**Selection of crystals of space group P3m1 by mean nearest-neighbour distance**

Among 9 crystals of space group P3m1, one is sought whose mean nearest-neighbour distance lies within 0.008 Å of 2.446 Å. Candidates are calculated one after the other, using SevenNet-0+D3(BJ) in SevenNet.

The table below gives the known mean atomic mass of every candidate.

| candidate | mean atomic mass (u) |
|---|---|
| ZnCdSe2 | 83.93 |
| Ga4TeSe3 | 80.43 |
| GdAlO3 | 46.45 |
| Ga8Se5S3 | 65.55 |
| Al2GaP3 | 36.10 |
| Al4Te2SeS | 59.27 |
| Ga4Te2SeS | 80.64 |
| In4Te2SeS | 103.19 |
| ZnBeCdTe3 | 94.93 |

For crystals of space group P3m1, the mean atomic mass and the mean nearest-neighbour distance mostly rise together. Earlier results show this. The choice of the next candidate follows it. The first candidate is ZnCdSe2. Its mean nearest-neighbour distance comes out at 2.504 Å. Above the target. The search turns to Ga4TeSe3, whose mean atomic mass is 80.43 u, a lower value. Its result is 2.478 Å. This is too high. A crystal with a lower mean atomic mass is next: Ga8Se5S3, with 65.55 u. It gives 2.420 Å. This search ends with no crystal found. It used three runs. The wanted mean atomic mass is expected between 65.55 u and 80.43 u, based on the results and the search rule. The candidates not yet computed all fall outside that range. The best result is 2.420 Å, obtained for Ga8Se5S3.